**Picking a crystal from crystals of space group Pm that contain phosphorus by its formation energy**

In this example we had 10 crystals of space group Pm that contain phosphorus and wanted to find one with a formation energy of −0.34 eV/atom, within 0.03 eV/atom. We calculated the formation energy with PBEsol in GPAW 26.7.0, one candidate at a time.

Before starting, we collected the volume per atom of every candidate from earlier calculations, as shown in the following table.

```
candidate     volume per atom (Å³)
Al5SbAsP3                     22.5
TaW3Mo2B2P2                   12.8
AlIn3As2P2                    25.2
Al10Sb3As2P5                  23.3
FeNiP2Br2                     16.8
Ta2W3MoB2P2                   13.1
In2AsP                        26.6
TaNbAsP                       16.3
In6As5P                       27.6
Ta2NbPO2                      13.3
```

Our choice was guided by earlier results for crystals of space group Pm that contain phosphorus. In those, a larger volume per atom had mostly come with a higher formation energy.

As the first candidate we took Ta2NbPO2. The result was −1.27 eV/atom. The result was below the target. We therefore picked In6As5P, with a larger volume per atom of 27.6 Å³, and got −0.20 eV/atom. A straight line through the last two results put the target at a volume per atom of about 25.7 Å³. Of the candidates left, AlIn3As2P2 came nearest (25.2 Å³), and it gave −0.28 eV/atom. We drew a straight line through the last two results. It reached the target at a volume per atom of about 23.4 Å³, so we took Al10Sb3As2P5, the closest remaining candidate at 23.3 Å³. It gave −0.36 eV/atom. This was the crystal we had been looking for, so the search stopped here.